**Ti2NbVO8 (Pmmm): solving for the biaxial strain in the (001) plane at a wanted mean nearest-neighbour distance**

Target: mean nearest-neighbour distance of Ti2NbVO8 (Pmmm) equal to 1.9751 Å within 0.0008 Å, varying biaxial strain in the (001) plane. Method PET-OMat-S, code UPET 0.3.1. There are no runs outside -1.5, -1, -0.5 and 0 %, so intermediate settings cannot be checked.

I began at -0.5 % and got 1.9809 Å. Current result: too high. Stretching a crystal usually moves its atoms apart, so the correction points one way, and -1.5 % is the next run. It gives 1.9697 Å. From a linear estimate the target lies at about -1.02 %, so next is -1 %, the closest available. It gives 1.9754 Å. That is within the tolerance of the target, so the search stops here after three runs.